### Pressure and the lattice parameter c of MgZnCdO3 (Cm)

At which pressure does the lattice parameter c of MgZnCdO3 (Cm) reach 4.729 Å, within 0.009 Å? MACE-MPA-0 calculations in MACE 0.3.16 are used to find out. Runs are available only at 0, 4, 8 and 12 GPa.

Run 1 at 8 GPa: 4.671 Å. The current value is too low, and pressure usually shortens the lattice parameters. This points to 0 GPa as the next setting. It gives 4.786 Å. The last two results, joined by a straight line, point to about 4.0 GPa. We run the nearest available setting, 4 GPa, and obtain 4.726 Å. This is within the tolerance, and the search ends.

The following table gives every run in the sequence in which it was carried out.

| pressure (GPa) | c (Å) |
|---|---|
| 8 | 4.671 |
| 0 | 4.786 |
| 4 | 4.726 |